The question is at which biaxial strain in the (001) plane the density of Bi2S2O (P4/nmm) reaches 7.81 g/cm³, within 0.01 g/cm³. Calculations with r2SCAN+D3(BJ) in VASP answer it. No runs can be made at settings other than -2.25, -1.5, -0.75 and 0 %.

Run 1: 0 %. Result: 7.64 g/cm³. Status: the value is too low. Known relation: stretching a crystal usually lowers its density. Next setting: -0.75 %. Result: 7.70 g/cm³. Drawing a straight line through the last two runs puts the target at about -2.12 %. The run is made at -2.25 %, as close as possible. It gives 7.83 g/cm³. The results at -2.25 % and -0.75 % enclose the target. So -1.5 %, which lies between them, is tried next. It gives 7.77 g/cm³. Between -2.25 % and -1.5 % there is no further setting. Their results enclose the target of 7.81 g/cm³. Each result is outside the tolerance. The nearest is -2.25 %. It gives 7.83 g/cm³. The target would be reached at about -2.00 % on a straight line.